Finding the pressure that gives Al2TeSe4 (I4/m) a chosen density

The question is which pressure gives Al2TeSe4 (I4/m) a density of 4.501 g/cm³, with a tolerance of 0.020 g/cm³. Runs with PET-OMat-S in UPET settle it. We can run the calculation only at 0, 0.5, 1 and 1.5 GPa.

We begin at 0.5 GPa and obtain 4.265 g/cm³. The value so far is too low. Since pressure raises the density, the next run moves to 1 GPa, which gives 4.400 g/cm³.

Drawing a straight line through the last two results, we expect the target at about 1.37 GPa. The nearest setting we can use is 1.5 GPa, which yields 4.511 g/cm³. The value falls within the tolerance, which concludes the search.

The table below collects the runs just described and keeps the order in which they were carried out.

| pressure (GPa) | density (g/cm³) |
|---|---|
| 0.5 | 4.265 |
| 1 | 4.400 |
| 1.5 | 4.511 |